Selecting among crystals of space group P-43m by entropy at 298 K

The question is which of 9 crystals of space group P-43m has an entropy at 298 K of 44.2 J/(K·mol of atoms), within 0.5 J/(K·mol of atoms). The entropy at 298 K is calculated for one candidate at a time, with PET-OMAD-S in UPET.

Earlier calculations give the mean nearest-neighbour distance of each candidate. The table lists them.

```json
[
  {"candidate": "Zn3CdSe4", "mean nearest-neighbour distance (Å)": 2.472},
  {"candidate": "Al3InP4", "mean nearest-neighbour distance (Å)": 2.395},
  {"candidate": "Zn4SeO3", "mean nearest-neighbour distance (Å)": 2.056},
  {"candidate": "Cu4I3Br", "mean nearest-neighbour distance (Å)": 2.501},
  {"candidate": "In4As3N", "mean nearest-neighbour distance (Å)": 2.386},
  {"candidate": "NbCu3Se4", "mean nearest-neighbour distance (Å)": 2.430},
  {"candidate": "Zn4TeO3", "mean nearest-neighbour distance (Å)": 2.098},
  {"candidate": "Zn4SO3", "mean nearest-neighbour distance (Å)": 2.033},
  {"candidate": "Zn4S3O", "mean nearest-neighbour distance (Å)": 2.136}
]
```

Earlier results for crystals of space group P-43m show a pattern. Those with a larger mean nearest-neighbour distance mostly have a higher entropy at 298 K. This guides our choice among them.

1. The first candidate is Zn3CdSe4. Its entropy at 298 K comes out at 37.9 J/(K·mol of atoms).
2. This is below the target. A larger mean nearest-neighbour distance should help. Cu4I3Br has a mean nearest-neighbour distance of 2.501 Å, and its result is 44.5 J/(K·mol of atoms).

This is within the tolerance of the target. This crystal is the one we were looking for.